Question: at what thickness of a film with (100) faces does the density of states near the Fermi level of Zr2N (rutile) reach 0.814 states/eV per atom, within 0.020 states/eV per atom? I answered this with PBEsol calculations in VASP 6.6.1. There are no runs outside 5.4, 8.1, 10.7 and 13.4 Å, so intermediate settings cannot be checked.

The initial calculation at 5.4 Å gives 1.295 states/eV per atom.

Result of the first run is too high, and it was taken at the outermost setting. The search therefore continues on the only side left, with 10.7 Å, giving 0.906 states/eV per atom.

The change was in the right direction but too small. A run at 13.4 Å gives 0.812 states/eV per atom.

This meets the target within the tolerance. Total: three runs.

Below is the complete record of runs, in chronological order.

| thickness (Å) | DOS within 0.2 eV of the Fermi level (states/eV per atom) |
|---|---|
| 5.4 | 1.295 |
| 10.7 | 0.906 |
| 13.4 | 0.812 |